# Tuning the band gap of Al2GaN3 (P3m1) by strain along [0001] under uniaxial stress

At which strain along [0001] under uniaxial stress does the band gap of Al2GaN3 (P3m1) come to 4.199 eV, within 0.020 eV? Calculations with HSE06@PBE in GPAW are used to answer this. Before the present calculations, each structure was relaxed with PBEsol. Only the following settings can be computed: 0, +1, +2 and +3 %.

The search begins at 0 %, which gives 4.343 eV.

The first run used the setting at one end of the range. Its value was too high. Only settings on one side are left, so +2 % is next. It gives 4.130 eV.

Fitting a straight line to the last two results puts the target near +1.4 %. The run is made at +1 %, the nearest available setting, giving 4.241 eV.

None of the available settings reaches 4.199 eV within the tolerance. The target lies between the results of the adjacent settings +1 % and +2 %, and +1 % is the closer of the two at 4.241 eV. Linear interpolation gives an estimate of about +1.4 %.